Among 12 lead-doped crystals, we search for one whose change in volume per atom is 1.37 % within 0.20 %. The candidates are calculated one by one with CHGNet 0.3.0, using the chgnet package. Earlier calculations provide the distance to the site's neighbours of every candidate, as summarized in the following table.

```
candidate   crystal structure                                                                defect  mean distance to neighbours (Å)
GaInAsP                   R3m                                            Pb-doped, cell of 28 atoms                             2.78
AlInO3                    R3c                                            Pb-doped, cell of 40 atoms                             2.23
ScInN2                   P3m1                                            Pb-doped, cell of 36 atoms                             2.57
Li3Al2GaO6               C2/m                                            Pb-doped, cell of 36 atoms                             2.27
LiVNiO4                  Cmcm                                            Pb-doped, cell of 28 atoms                             2.42
NbInO4                   P2/c                                            Pb-doped, cell of 24 atoms                             2.36
AgGaS2                  I-42d                                            Pb-doped, cell of 64 atoms                             2.79
CuBC4N4                 P-43m                                            Pb-doped, cell of 40 atoms                             2.54
Tl3Br2Cl                P-6m2  Pb-doped, −2.4% biaxial strain in the (0001) plane, cell of 24 atoms                             3.11
NaTiO2                    R3m                                            Pb-doped, cell of 28 atoms                             2.51
Cu2ZnSnSe4                I-4                                            Pb-doped, cell of 32 atoms                             2.79
SrTiO3                 I4/mcm                                            Pb-doped, cell of 40 atoms                             2.81
```

In lead-doped crystals, as earlier results show, the change in volume per atom mostly decreases as the distance to the site's neighbours becomes larger. This served as our guide in the search.

1. The first candidate is Pb-doped Li3Al2GaO6, and its change in volume per atom comes out as 6.70 %.
2. Too high, so we move to a larger distance to the site's neighbours. The candidate Pb-doped SrTiO3 has 2.81 Å and gives 0.29 %.
3. The next candidate is chosen with a straight line through the last two results, which meets the target at a distance to the site's neighbours of about 2.72 Å. This is closest to Pb-doped GaInAsP (2.78 Å), which gives 3.18 %.
4. To bring the value down, we take Pb-doped AgGaS2, which has a larger distance to the site's neighbours (2.79 Å). This gives 1.48 %.

This is within the tolerance of the target value, so this crystal is the one we wanted and no further candidates need to be checked.